Which of 10 crystals that contain calcium has a refractive index of 1.791, within 0.020? Each candidate is calculated in turn. The calculations use PBEsol in VASP 6.6.1.

For each candidate, the band gap is known from previous calculations. The table collects these values.

```
candidate	structure	band gap (eV)
CaZn3O4	R-3m	1.56
Sr2CaMoO6	I4/m	2.31
Ba2CaMoO6	Fm-3m	2.10
CaZrF6	Fm-3m	6.98
Ca2Cl3F	Pn-3m	5.08
Ca2MgC3N6	C2/m	3.57
CaAl2SnO6	R-3	4.02
CaCN2	R-3m	3.51
Ca2AlSbO6	Fm-3m	2.68
CaZn3O4	I-42m	1.45
```

Among crystals that contain calcium, a larger band gap mostly goes with a lower refractive index. Earlier results show this. The choice of candidate follows from it. Ca2MgC3N6 is calculated first. Its refractive index is 1.857. That is too high. The next candidate has a larger band gap. It is CaAl2SnO6, with a band gap of 4.02 eV. It gives 1.793. The match is found. The search ends here, after two runs.